### Matching a target effective hole mass within crystals that contain selenium

This section identifies a crystal among 9 crystals that contain selenium whose effective hole mass equals 0.290 mₑ within 0.020 mₑ. Each candidate is calculated in turn with PBEsol in FLEUR. The geometries stem from an earlier relaxation at the PBE level. For each candidate, the band gap is known from earlier calculations, as the following table shows.

| candidate | structure | band gap (eV) |
|---|---|---|
| Pb3SeS2 | I4/mmm | 0.340 |
| NaBiTeSe | P3m1 | 1.155 |
| Sc2GeSe4 | I-4m2 | 0.468 |
| SrSnSe2 | Fd-3m | 1.405 |
| PbSe | P6_3/mmc | 1.114 |
| ZnCdTeSe | P3m1 | 0.540 |
| MgPbSeS | R3m | 0.741 |
| La2Se2S | P-6m2 | 1.220 |
| CdPbSe2 | P3m1 | 0.904 |

The choice follows a trend from earlier results: among crystals that contain selenium, a larger band gap mostly comes with a larger effective hole mass.

Our first calculation, for ZnCdTeSe, gives 0.161 mₑ.

A larger band gap should raise the result, so we calculate CdPbSe2, with 0.904 eV, and find 0.634 mₑ.

From a straight line through the two most recent results, the target corresponds to a band gap of about 0.639 eV. The closest remaining crystal is MgPbSeS (0.741 eV), with a result of 0.285 mₑ.

The value matches the target of 0.290 mₑ within the tolerance, so this crystal ends the search after three runs.